The question addressed here is what strain along [0001] under uniaxial stress gives TiTa2NbCo8 (R3m) a density of 10.593 g/cm³, to within 0.005 g/cm³. Each step is a calculation with MACE-MPA-0, carried out in MACE. The available settings are limited to -1.6, -0.8, 0, +0.8 and +1.6 %.

Run 1 is at -0.8 % and gives 10.651 g/cm³. It is known that stretching a crystal usually lowers its density. As the value at this point was too high, +0.8 % was chosen next and returned 10.596 g/cm³. This meets the target within the tolerance, and the search finished after two runs.